Goal: which of 11 crystals that contain cobalt has a formation energy of -0.3726 eV/atom, within 0.0200 eV/atom? Formation energy calculated one candidate at a time, with LDA in VASP.

Each candidate already has a calculated mean nearest-neighbour distance. The values are below.

```
candidate,structure,mean nearest-neighbour distance (Å)
Fe3Co,R-3m,2.3865
Ti3TaCo12,R-3m,2.4673
InCoNiCu,F-43m,2.5232
CoRh,R-3m,2.5310
CoNiRuSi6,Imm2,2.3077
In3CoNi2,Cmmm,2.5461
NbCo,WC type,2.6225
Nb3Co3Si2Ge,P-6,2.4169
TaCo12Mo3,R-3m,2.4720
NbAl6Co,C2/m,2.6075
CoRu3,Pmm2,2.5441
```

Among crystals that contain cobalt, earlier results link a larger mean nearest-neighbour distance to a higher formation energy in most cases. The choice follows this.

Nb3Co3Si2Ge first. Result: -0.6503 eV/atom. This is below the target, so a crystal with a larger mean nearest-neighbour distance is next: InCoNiCu, with 2.5232 Å. It gives 0.1097 eV/atom. Linear estimate: mean nearest-neighbour distance near 2.4557 Å. Nearest remaining candidate is Ti3TaCo12, at 2.4673 Å. Got -0.3598 eV/atom. That matches the target of -0.3726 eV/atom. This is the crystal we looked for.